Selecting a crystal by effective hole mass among crystals of three elements

We seek, among 14 crystals of three elements, one whose effective hole mass is 1.32 mₑ within 0.06 mₑ, calculating the effective hole mass of one candidate at a time with r2SCAN in VASP 6.6.1. Structural relaxation was done separately, with PBEsol. For each candidate, the band gap is already available from earlier calculations:

| candidate | structure | band gap (eV) |
|---|---|---|
| La4Y2O9 | C2/m | 4.238 |
| YScN2 | P4/mmm | 0.393 |
| Al4AsP3 | R3m | 1.639 |
| LiCoO2 | R-3m | 1.857 |
| Al3AsP2 | P3m1 | 1.671 |
| Si3GeC4 | Cm | 2.651 |
| Y2InN3 | I4/mmm | 1.196 |
| Sc5InN6 | P2/m | 0.900 |
| MoPbO4 | I4_1/a | 2.833 |
| AlIn4Sb5 | R3m | 0.410 |
| CaZn5O6 | R3 | 1.668 |
| Al5Sb2P3 | I-4m2 | 1.202 |
| GdScO3 | Pnma | 4.436 |
| Sr3SO2 | P-3m1 | 2.645 |

Earlier results for crystals of three elements show that those with a larger band gap mostly have a larger effective hole mass. This guides the choice among the candidates. First candidate: Al5Sb2P3, with an effective hole mass of 0.29 mₑ. Too low, so a crystal with a larger band gap is next: Si3GeC4, with band gap 2.651 eV. It gives 0.63 mₑ. Since the last result is too low, the next candidate has a larger band gap: MoPbO4, at 2.833 eV, giving 1.30 mₑ. This meets the target of 1.32 mₑ, so the search ends with this crystal.